Runs with r2SCAN in VASP are used to find the strain along [010] under uniaxial stress at which Al8In2Sb5P5 (Cm) reaches a volume per atom of 26.09 Å³. A deviation of up to 0.03 Å³ is accepted. We can run at 0, +1.5, +3 and +4.5 %. No other settings are possible.

A run at 0 % comes first. It gives 25.58 Å³. The value so far is too low. We know that stretching a crystal usually gives it more volume. This points to +1.5 % as the next setting. It gives 25.76 Å³. By a linear estimate, the target lies at about +4.2 %. The next run is at +4.5 %, the nearest available setting. It yields 26.11 Å³. This result meets the target. The search stops after three runs.

The following table collects every run, in order of execution.

```
strain (%)  volume per atom (Å³)
0                          25.58
1.5                        25.76
4.5                        26.11
```